Among 11 crystals that contain gold, which one has a density of 5.1 g/cm³, within 0.4 g/cm³? I find out with PBEsol calculations in the unnamed code, one crystal at a time. The following table gives the known mean atomic mass of every candidate.

```
candidate            mean atomic mass (u)
Ag2Au7 (P-31m)                      177.2
RbIn2Au4 (I4/mcm)                   157.6
GaAuPdSb (P3m1)                     123.7
SrGa2Au3 (P6/mmm)                   136.3
Ga2AgAuO4 (P-6m2)                    63.5
LiAu7O4 (C2/m)                      120.8
CaCuAuSn2 (P2/m)                    107.6
Cs2AuSbBr6 (P4/mmm)                 106.4
AgAu3 (C2/m)                        174.7
ZnAu2SnSe4 (I-42m)                  111.7
Y3Au4 (R-3)                         150.7
```

Among crystals that contain gold, earlier results show that a higher mean atomic mass mostly comes with a higher density. So I use the mean atomic mass to decide which candidate to try.

My first calculation is for LiAu7O4, which gives 12.2 g/cm³. The result is above the target. I therefore choose Cs2AuSbBr6, with a lower mean atomic mass of 106.4 u, and get 5.2 g/cm³. With this result I have found the crystal I was looking for.